Problem: find the biaxial strain in the (001) plane for which the band gap of Zn4TeS3 (Cm) is 1.63 eV, within 0.01 eV. Method: calculations with HSE06@PBE, carried out in GPAW 26.7.0. Before these calculations, the structures had been relaxed with r2SCAN. The available settings are -3, -2, -1 and 0 %, and no other values can be run.

We start at -2 %. The result is 1.69 eV. Too high so far. To learn which way the value moves, we make a second run at 0 %, which gives 1.78 eV. A linear estimate based on the last two runs gives about -3.3 %. Running at the nearest setting, -3 %, yields 1.63 eV. This is within the tolerance of the target, so the search ends here.